Task: set the biaxial strain in the (001) plane so that the band gap of SiGeSn2O8 (Cmmm) is 0.729 eV, within 0.020 eV. Method: PBE. Program: ABINIT. The available settings are 0, +1.5, +3 and +4.5 %. No other setting can be run.

The search starts at +1.5 %. The result is 0.939 eV. The value is too high. One run does not show the direction. A second run at 0 % gives 1.095 eV.

From the last two runs, a straight line puts the target at about +3.5 %. At +3 %, the closest setting, the run gives 0.817 eV. Drawing a straight line through the last two results points to about +3.9 %. The next run is at +4.5 %, the nearest possible. It gives 0.732 eV. This lies within the tolerance. The search is complete after four runs.

The table gives every run in sequence.

| strain (%) | band gap (eV) |
|---|---|
| 1.5 | 0.939 |
| 0 | 1.095 |
| 3 | 0.817 |
| 4.5 | 0.732 |